This search finds the pressure for which Ba2LaTaO6 (Pmm2) reaches a lattice parameter a of 4.0630 Å, with a tolerance of 0.0020 Å. Runs use PBEsol in SIESTA 5.4.2. Calculations can be set up at 0, 2, 4 and 8 GPa and at no other settings.

Run 1 is at 0 GPa: 4.0568 Å.

The opening run at the end of the available range fell short of the target. With one side excluded, 2 GPa is tried next. It gives 4.0665 Å.

Look at 0 GPa and 2 GPa. No other setting lies between them. The target of 4.0630 Å falls between their results. But both results miss the tolerance. So the search ends with 2 GPa as the closest, at 4.0665 Å. Drawing a straight line between the two results gives about 1.3 GPa.